### Finding the share of N replaced by C that gives TaWN2 (Pmm2) the wanted density

We look for the share of N replaced by C at which TaWN2 (Pmm2) has a density of 15.42 g/cm³, within 0.04 g/cm³, and run PBEsol calculations in VASP 6.6.1 to find it. Only 0, 25, 50, 75 and 100 % are available as settings for the runs.

Our first run uses 25 % and returns 15.61 g/cm³. The value is too high. With only one run we cannot tell the direction, so a second run at 0 % follows and gives 15.74 g/cm³. The linear estimate from the last two runs points to about 62 %, so we run the nearest setting, 50 %, and get 15.42 g/cm³. The result falls within the tolerance, and we stop after three runs.